# Reaching a chosen volume per atom in Re (hcp) by adjusting the pressure

We determine the pressure at which the volume per atom of Re (hcp) reaches 14.74 Å³ within 0.10 Å³, using PBE calculations in the unnamed plane-wave code. The accessible settings are limited to -2, -1, 0, 7, 15, 30, 75 and 100 GPa.

At 0 GPa, the initial calculation yields 14.95 Å³. Because pressure lowers the volume per atom, a result that is too high points to 30 GPa as the next setting. This run gives 13.93 Å³. From a straight line through the two latest results, the target lies near 6.2 GPa. We use 7 GPa, the closest setting, and obtain 14.68 Å³. Since this matches the target of 14.74 Å³ within the tolerance, no further runs are needed.